## Looking through crystals of three elements for a suitable minimum direct gap

The question here is which of 9 crystals of three elements has a minimum direct gap of 1.780 eV, within 0.090 eV. The minimum direct gap is calculated one candidate at a time with HSE06 in VASP. Before these calculations, the crystal structures were relaxed with PBE+D3(BJ), which is another method.

For every candidate, the mean atomic mass is already available, as shown below.

| candidate | structure | mean atomic mass (u) |
|---|---|---|
| YScCl6 | R3 | 43.32 |
| ZnPbTe2 | P6_3mc | 131.94 |
| Mo2SeS3 | Pmm2 | 61.18 |
| NaBiO2 | P4mm | 65.99 |
| HfSnCl8 | P2 | 58.08 |
| HfPbN2 | P3m1 | 103.43 |
| TiSn2S6 | P-3m1 | 53.07 |
| Al2SeS | R3m | 41.25 |
| Zr4Se3S5 | P3m1 | 63.51 |

Among crystals of three elements, the minimum direct gap has mostly been found to decrease as the mean atomic mass becomes higher in earlier results, so this helped decide which candidate to try next.

Starting with HfSnCl8, the minimum direct gap comes out as 3.740 eV. The value is too high. The next choice is therefore NaBiO2, which has a higher mean atomic mass of 65.99 u, and its result is 2.147 eV. The result lies above the target, so HfPbN2 is tried next, as its mean atomic mass is higher (103.43 u). It gives 1.810 eV. This matches the target of 1.780 eV within the tolerance, so the search among the crystals ends here.